The aim was to find the biaxial strain in the (0001) plane for which the volume per atom of GeSb4Te7 (P-3m1) equals 31.77 Å³ to within 0.06 Å³. To this end, rev-vdW-DF2 calculations were run with Quantum ESPRESSO. No runs can be carried out except at -2, -1, 0, +1 and +2 %.

At 0 %, a value of 31.63 Å³ was obtained in the first run. So far the result is too low. It is known that stretching a crystal usually gives it more volume. Accordingly, +2 % is chosen as the next setting, and 32.21 Å³ is obtained. With the target lying between the results for 0 % and +2 %, the next calculation was performed at +1 %, which gave 31.92 Å³. No setting is found that meets the tolerance. The results for the neighbouring settings 0 % and +1 % enclose the target of 31.77 Å³ without reaching it closely enough. The best result, 31.63 Å³, is recorded for 0 %. Linear interpolation gives about +0.5 % as the point where the target would be met.

The complete sequence of runs is given in the following table.

\begin{tabular}{lr}
\hline
strain (\%) & volume per atom (Å³) \\
\hline
0 & 31.63 \\
2 & 32.21 \\
1 & 31.92 \\
\hline
\end{tabular}